# Data on Si2Ge3Sn (I-4m2): biaxial strain in the (001) plane and the resulting in-plane stress

At which biaxial strain in the (001) plane does the in-plane stress of Si2Ge3Sn (I-4m2) come to 1.60 GPa, within 0.30 GPa? Calculations with PBE in CP2K are used to answer this. Calculations are available only at the following settings: -3, -1.5, +1.5 and +3 %.

The first run, at +3 %, gives 3.01 GPa. As the result to date is too high, and because more stretching needs more tensile stress, the search moves to -1.5 %. This gives -1.85 GPa. A straight line through the last two runs reaches the target at about +1.7 %. The nearest available setting is +1.5 %, which gives 1.63 GPa. As this falls within the tolerance, the search is complete.